Finding a crystal with a set estimated Vickers hardness among crystals that contain arsenic

We searched 11 crystals that contain arsenic for one with an estimated Vickers hardness of 8.1 GPa (within 0.1 GPa). Candidates were calculated one after another with PET-OMAD-S in UPET.

From earlier calculations we had the following values of volume per atom for the candidates.

| candidate | structure | volume per atom (Å³) |
|---|---|---|
| Ga2AsP | Pmn2_1 | 21.3 |
| Al2GaAs3 | I-4m2 | 22.9 |
| Ga3AsPN | Imm2 | 17.6 |
| Ga5InAs2P4 | P1 | 21.8 |
| Al5Ga2As6P | Cm | 22.5 |
| Al6As5P | Cm | 22.5 |
| Al2InBSb2As2 | Amm2 | 24.2 |
| Ga3AsPN | P3m1 | 17.8 |
| Al6AsPN4 | P3m1 | 13.4 |
| BAs | zinc blende | 13.6 |
| Al2GaAsN2 | I-4m2 | 14.1 |

Earlier results had shown that, for crystals that contain arsenic, the volume per atom and estimated Vickers hardness mostly move in opposite directions, a larger volume per atom going with a lower estimated Vickers hardness. This informed the choice.

For Al2InBSb2As2, the first candidate, the result was 4.6 GPa. Since the result was too low, we chose Ga3AsPN (P3m1), with a smaller volume per atom (17.8 Å³). Its result was 6.4 GPa. Too low. The next candidate, Al2GaAsN2, had a smaller volume per atom of 14.1 Å³ and came out at 8.1 GPa. The result was within the tolerance, and the search ended with this crystal.